# Finding the strain along [0001] under uniaxial stress that gives MgZnO2 (P3m1) a chosen minimum direct gap

Let's find the strain along [0001] under uniaxial stress at which the minimum direct gap of MgZnO2 (P3m1) hits 1.665 eV, within 0.005 eV. We use VASP with PBE for each run. The settings we can run are 0, +1.2, +2.4 and +3.6 %, and those are the only ones available to us.

We begin at 0 %, which gives 1.717 eV. Starting at the edge of the available settings gave a value above what we want. Nothing lies past that edge, so the search can only continue inward, with +1.2 %. That run gives 1.692 eV. A straight line through the two most recent points crosses the target at about +2.5 %. Running at the nearest setting, +2.4 %, gives 1.662 eV. This is close enough to 1.665 eV, and we can stop after three runs.

Every run mentioned so far appears in the table below, earliest first.

```
strain (%)  minimum direct gap (eV)
0                             1.717
1.2                           1.692
2.4                           1.662
```